# Selection of a crystal from crystals of four elements by its band gap

The question is which of 14 crystals of four elements has a band gap of 2.07 eV, within 0.10 eV. The band gap is calculated for one candidate at a time with PBE0@PBE in GPAW 26.7.0. The structures used were not relaxed with the present method but had been relaxed earlier with PBEsol.

The known values of mean atomic mass for all candidates are given in the following table.

```
candidate,structure,mean atomic mass (u)
YAl2GaN4,P-42m,33.58
Al2Ga4AsP5,Pmm2,46.89
Hf2SiGeO8,Pm,48.81
Cd8TeSe4S3,R3m,89.93
K2TaSbO6,P4/mmm,47.69
Mg2Zn4Te3S3,P3m1,65.76
KAgGeO3,C2/c,44.60
LiNb2HO6,R3,28.98
MgCdC2O6,R-3,25.67
Al6SbAsP4,Cm,40.21
Y2Al3GaN6,Cm,34.38
Na8GeSnO6,P1,29.45
KNaI2O8,R-3m,36.99
AlIn2As2P,Cm,72.91
```

The choice was guided by a trend seen in earlier results for crystals of four elements: a higher mean atomic mass mostly comes with a smaller band gap. Starting with LiNb2HO6, a value of 5.59 eV is found. To bring the result down, AlIn2As2P was tried, having a higher mean atomic mass of 72.91 u. It gives 2.10 eV. This crystal meets the tolerance and is the one that was looked for.